# Crystals of space group P4/mmm: looking for a given density of states near the Fermi level

Using PW91 in Quantum ESPRESSO 7.5, we calculate the density of states near the Fermi level of candidates from a set of 9 crystals of space group P4/mmm, one at a time, until one lies within 0.020 states/eV per atom of 0.834 states/eV per atom. For each candidate, the mean nearest-neighbour distance is known from previous calculations:

| candidate | mean nearest-neighbour distance (Å) |
|---|---|
| TiIn | 2.999 |
| TaNbW2 | 2.804 |
| TiTaW2 | 2.781 |
| TaW2Mo | 2.775 |
| HfTiCN | 2.220 |
| ZrHfCN | 2.310 |
| ZrTaC2 | 2.283 |
| ZrHfN2 | 2.283 |
| HfTaCN | 2.250 |

Among crystals of space group P4/mmm, a larger mean nearest-neighbour distance mostly goes with a higher density of states near the Fermi level, according to earlier results. That helps us decide which candidate to try.

For TaW2Mo, the first crystal we try, the result is 0.388 states/eV per atom. That is too low, so we move to a crystal with a larger mean nearest-neighbour distance: TiIn, at 2.999 Å. It gives 0.845 states/eV per atom. Its value is close enough to 0.834 states/eV per atom, which makes it the crystal we wanted. The search took two runs.